### Choice of strain along [001] under uniaxial stress to reach a specified mean nearest-neighbour distance for HfNb4N5 (I4/mmm)

This section determines, by PBE calculations in VASP, the strain along [001] under uniaxial stress that brings the mean nearest-neighbour distance of HfNb4N5 (I4/mmm) to 2.2133 Å with a tolerance of 0.0008 Å. The set of permitted settings is limited to -0.75, 0, +0.75 and +1.5 %, and any run must use one of these.

A first calculation at 0 % returns 2.2046 Å. It is known that stretching a crystal usually moves its atoms apart. With the present value too low, the search therefore moves to +0.75 %, which returns 2.2107 Å. The change was in the right direction but too small. A run further along, at +1.5 %, gives 2.2138 Å. The target is reached to within tolerance, and the search ends.